Controlling the in-plane stress of SiGe (zinc blende) with the biaxial strain in the (001) plane: a worked exercise

We want the biaxial strain in the (001) plane at which SiGe (zinc blende) has an in-plane stress of 0.70 GPa. A deviation of up to 0.10 GPa is acceptable. The calculations use PBE in CP2K. The calculations are limited to the settings -1, -0.5, +0.5 and +1 %.

At −1 %, the calculation gives −1.49 GPa. The value so far is too low. We know that more stretching needs more tensile stress. This tells us which side to search. The next setting is −0.5 %, and it gives −0.73 GPa. A straight line through the last two runs reaches the target at about +0.44 %. The nearest available setting is +0.5 %. It gives 0.70 GPa. This lies within the tolerance, so we are done.